Using CP2K 2026.2 with PBEsol, we search for the biaxial strain in the (001) plane at which the density of GePb4C3 (P-4m2) equals 8.650 g/cm³ within 0.010 g/cm³. The set of available settings is limited to -2, -1, 0, +1 and +2 %.

The first run, at 0 %, gives 8.793 g/cm³.

Our value is too high. It is known that stretching a crystal usually lowers its density, so the search continues with +1 %. This gives 8.718 g/cm³.

A linear estimate from the last two runs puts the target at about +1.9 %. The nearest setting we can use is +2 %, giving 8.647 g/cm³.

This result is close enough to the target, so no further runs are needed.